**Screening crystals that contain gallium for a target band gap**

Which of 11 crystals that contain gallium has a band gap of 2.4 eV, within 0.1 eV? The band gap is calculated with LDA in SIESTA, one candidate at a time. We begin from earlier calculations, which give the following mean nearest-neighbour distance for the candidates.

| candidate | mean nearest-neighbour distance (Å) |
|---|---|
| GaSe (NiAs type) | 2.74 |
| GaInAg2Te4 (I-4) | 2.67 |
| Ga2InAsP2 (Imm2) | 2.39 |
| Zn2GaAgTe4 (I-42m) | 2.62 |
| Ga7As3P4 (R3m) | 2.37 |
| GaInAs2 (R3m) | 2.49 |
| GaIn2BiSb2 (Imm2) | 2.75 |
| AlGa5N6 (P3m1) | 1.92 |
| GaSbP2 (P3m1) | 2.42 |
| AlGaInP3 (Imm2) | 2.39 |
| Ga5As3P2 (Cm) | 2.38 |

Earlier results for crystals that contain gallium show that those with a larger mean nearest-neighbour distance mostly have a smaller band gap. This guides the choice.

The search starts with Ga5As3P2, which gives 0.9 eV.

Too low. A smaller mean nearest-neighbour distance should help, so the next candidate is AlGa5N6, with a mean nearest-neighbour distance of 1.92 Å. It gives 2.4 eV.

The search is therefore complete after two runs, and this crystal is the answer.